For BeBr2 (Ibam), we search for the share of Br replaced by I at which the refractive index equals 1.92 within 0.01. All runs use PBE+D3(BJ) in VASP 6.6.1. Runs are possible at 0, 25, 50, 75 and 100 %, and at no other setting.

A first run at 25 % returns 1.81.

The value is too low. A single run cannot show the direction, so a second run at 0 % follows and gives 1.76.

The last two runs, joined by a straight line, reach the target near 80 %. The run at 75 %, the nearest setting, returns 1.92.

With this run the target 1.92 is met within the tolerance. The search is complete after three runs.